### Worked example: the biaxial strain in the (001) plane at which Ti2NbSi2Ge (P2/m) reaches a given volume per atom

Worked exercise: using r2SCAN in VASP, determine the biaxial strain in the (001) plane for which the volume per atom of Ti2NbSi2Ge (P2/m) equals 15.81 Å³ to within 0.04 Å³. Runs are available at 0, +1.5, +3 and +4.5 % only, so the answer must be sought among these settings.

The opening run is made at +3 %, and it returns 16.07 Å³. Our value is too high at this stage. Since stretching a crystal usually gives it more volume, the next setting to try is +1.5 %, and it gives 15.79 Å³. The value is now close enough to 15.81 Å³, and no further runs are needed. By interpolation between the runs made, the value would equal 15.81 Å³ at roughly +1.61 %.